# Which thickness of a film with (10-10) faces gives GaAs (wurtzite) the wanted electron affinity

To find the thickness of a film with (10-10) faces that gives GaAs (wurtzite) an electron affinity of 3.693 eV within 0.030 eV, I ran HSE06@PBE calculations in GPAW 26.7.0. The structures used here were relaxed beforehand with PBE. Runs are possible only at 3.5, 7, 10.6 and 14.1 Å.

At 14.1 Å, the first run gives 3.993 eV. With the first run at the limit of the range giving a value that was too high, every remaining setting lies on one side of it. Next in line was 7 Å, which gave 3.696 eV. This meets the target of 3.693 eV within the tolerance, and the search stops after two runs.